Calculations with PBEsol in the unnamed code are made, one candidate after another, to find which of 9 crystals that contain oxygen reaches an electronic permittivity of 6.109 within 0.100.

The band gap of each candidate, known from earlier calculations, is listed in the table below.

```
candidate  structure  band gap (eV)
AlHO2         Pmn2_1          5.966
MgZr2O5         Cmcm          4.337
BaHfAl2O6        R32          3.215
CaCO3           R-3c          5.047
CaTiO3        I4/mcm          2.376
ZrO2        I4_1/amd          3.898
Sr2ZnWO6        I4/m          3.010
Ca2LaTaO6       C2/m          3.413
CaZnC2O6         R-3          4.050
```

The choice follows a trend seen in earlier results for crystals that contain oxygen, in which a larger band gap mostly goes with a lower electronic permittivity. AlHO2 is calculated first and gives 3.242. As the result falls short of the target, the next candidate should have a smaller band gap. Sr2ZnWO6, with 3.010 eV, gives 4.845. Since the value is too low, CaTiO3 is calculated next, its band gap (2.376 eV) being smaller. The result is 6.324. The search ends without a match. From the results so far and the rule that guided the search, the wanted crystal should have a band gap between 2.376 eV and 3.010 eV. None of the untried candidates falls in that range. The closest result was that of CaTiO3, at 6.324.